Finding the strain along [0001] under uniaxial stress at which AlGa2As2P (P3m1) reaches a given density

We want to find the strain along [0001] under uniaxial stress that brings the density of AlGa2As2P (P3m1) to 4.202 g/cm³, with a tolerance of 0.006 g/cm³, using GFN1-xTB calculations in tblite. The setting cannot be varied freely here, because results can be obtained at -2.4, -1.2, 0, +1.2 and +2.4 % and at no other values.

Our first run is made at +1.2 %, and it gives 4.191 g/cm³. At this stage the value is too low. It is known that stretching a crystal usually lowers its density, and so the setting 0 % should bring the value closer to the target. The run gives 4.222 g/cm³. The search therefore ends without a setting that satisfies the tolerance. Between the neighbouring settings 0 % and +1.2 % the result passes through the target of 4.202 g/cm³, but neither run lands close enough to it. The best we can offer is +1.2 %, with 4.191 g/cm³. Interpolating linearly between the two results, we would expect to reach the target at about +0.8 %.